Minimum direct gap of BaTiO3 (Amm2) as a function of biaxial strain in the (010) plane

Calculations with HSEsol in VASP 6.6.1 are used to find a suitable biaxial strain in the (010) plane for BaTiO3 (Amm2). The target is a minimum direct gap of 4.013 eV. The tolerance is 0.010 eV. Before these calculations, the structures had been relaxed with PBE. Only the settings -4.5, -3, -1.5 and 0 % are available for runs.

The first run is at 0 %. It gives 4.299 eV. With −1.5 %, the second run gives 4.250 eV. It is chosen because the first run, made at the end of the range, gave a value that is too high. Only one side of the range was left to search. The value approached the target but did not reach it. The setting is moved further, to −4.5 %. There the value is 4.013 eV. This value lies within the tolerance. The search is complete after three runs.

The runs described above are listed below in chronological order.

```
strain (%)  minimum direct gap (eV)
0                             4.299
−1.5                          4.250
−4.5                          4.013
```